For TlGeI3 (R3m), the aim was to find the strain along [0001] under uniaxial stress at which the volume per atom reaches 43.437 Å³, to within 0.040 Å³. The calculations were made with r2SCAN in VASP. Please keep in mind that the runs are restricted to -0.8, 0, +0.8 and +1.6 %.

I began at 0 %, which gave 43.684 Å³. With the result too high, I relied on the fact that stretching a crystal usually gives it more volume. That points towards -0.8 %, which gave 43.413 Å³. As this is within the tolerance, no further runs were needed. The search took two runs in total.